### Finding the biaxial strain in the plane normal to [001] that gives MgO (rock salt) a chosen energy above the undeformed crystal

At which biaxial strain in the plane normal to [001] does the energy above the undeformed crystal of MgO (rock salt) reach 2.1 meV/atom, within 0.6 meV/atom? Calculations with r2SCAN in the unnamed code answer this. Runs are possible at +0.5, +1, +1.5, +2, +2.5 and +3 %, and not at any setting in between.

The first run, at +2 %, gives 7.5 meV/atom. Here the value is too high, and the energy rises as the crystal is deformed further. This points to +0.5 % as the next setting, which yields 0.5 meV/atom. The target falls between the values at +0.5 % and +2 %. A run at +1.5 %, between the two, gives 4.3 meV/atom. With the target between the results at +0.5 % and +1.5 %, the next setting is +1 %, inside that range. The result is 1.9 meV/atom. This is close enough to the target to fall within the tolerance, and the search finishes with four runs.